### SiGeSnN4 (Pm): the biaxial strain in the (100) plane that gives a chosen volume per atom

This section asks which biaxial strain in the (100) plane gives SiGeSnN4 (Pm) a volume per atom of 13.530 Å³, within 0.030 Å³, and answers it with PBE calculations in VASP. Calculations can be done at 0, +1.5, +3 and +4.5 % and at no other setting.

A first calculation at 0 % yields 13.310 Å³. It is known that stretching a crystal usually gives it more volume. With the current value too low, the search continues at +1.5 %, which yields 13.526 Å³. The result lies close enough to 13.530 Å³, so the search stops after two runs.